Tuning the band gap of HfSiC2 (R3m) through the biaxial strain in the (0001) plane

The question was at which biaxial strain in the (0001) plane the band gap of HfSiC2 (R3m) reached 1.525 eV, within 0.010 eV. We answered it with r2SCAN calculations in GPAW 26.7.0. The available settings were -2.4, -1.2, 0, +1.2 and +2.4 %. No others could be used.

First we tried 0 %. That gave 1.582 eV. This was too high. With one run only, the direction was unknown. A run at -2.4 % gave 1.465 eV.

From the last two runs, a straight line gave about -1.2 %. We took -1.2 %, the closest available. It gave 1.523 eV. That met the tolerance. The search was over after three runs.